**Dependence of the onset of strong absorption of SrBi2O6 (P-31m) on the strain along [11-20] under uniaxial stress**

The aim here is to find the strain along [11-20] under uniaxial stress that gives SrBi2O6 (P-31m) an onset of strong absorption of 2.80 eV within 0.01 eV. All calculations were done with r2SCAN in VASP. Only 0, +1, +2 and +3 % can be used as settings.

Starting at 0 %, I obtain 2.83 eV. First run: an extreme setting, and the value is too high. There is nothing further out in that direction, so the search moves the other way. +2 % gives 2.76 eV.

Drawing a straight line through the two most recent results puts the target at roughly +0.9 %. The nearest setting I can use is +1 %. It gives 2.80 eV. That is close enough to the target of 2.80 eV, and no further runs were needed.